## The electron affinity across films that contain phosphorus: a search for a set value

The task is to find which of 10 films that contain phosphorus has an electron affinity of 4.444 eV, within 0.060 eV. The electron affinity is calculated for one candidate at a time with r2SCAN in VASP. Geometries were taken from a prior relaxation with PBE. For each candidate, the band gap from earlier calculations is given in the following table.

```
candidate           crystal structure    film  band gap (eV)
Ga5As3P2(11-20)                   R3m   6.0 Å          0.634
AlP(110)                  zinc blende   5.8 Å          0.673
In5As3P2(11-20)                   R3m   6.5 Å          0.849
Al4Bi2SbP(11-20)                 P3m1  10.8 Å          1.010
InP(110)                  zinc blende   6.3 Å          0.959
GaInSbP(11-20)                   P3m1   6.4 Å          0.515
Al2GaB3P3N3(10-10)               P31m   9.6 Å          1.894
Al4GaP5(100)                    I-4m2   7.8 Å          1.701
RuP4(010)                         P-1  13.2 Å          0.277
AlIn2AsP2(100)                   Imm2   4.2 Å          2.199
```

Among films that contain phosphorus, a larger band gap has in earlier results mostly gone with a smaller electron affinity, and the choice is made accordingly.

1. AlIn2AsP2(100) is calculated first. Its electron affinity is 3.546 eV.
2. The result is too low. The next candidate therefore has a smaller band gap: Al4Bi2SbP(11-20), at 1.010 eV, which gives 3.769 eV.
3. Since the value falls short of the target, the search moves to a smaller band gap and takes RuP4(010) (0.277 eV). Its result is 5.052 eV.
4. A straight line through the last two results places the target at a band gap of about 0.624 eV. Of the remaining candidates, Ga5As3P2(11-20) comes closest, at 0.634 eV, and gives 4.767 eV.
5. From the last two results, a linear estimate locates the target at a band gap of about 1.039 eV. InP(110), at 0.959 eV, is the closest candidate left and gives 4.476 eV.

The value is within the tolerance of the target, so this is the crystal that was looked for, and five runs were needed.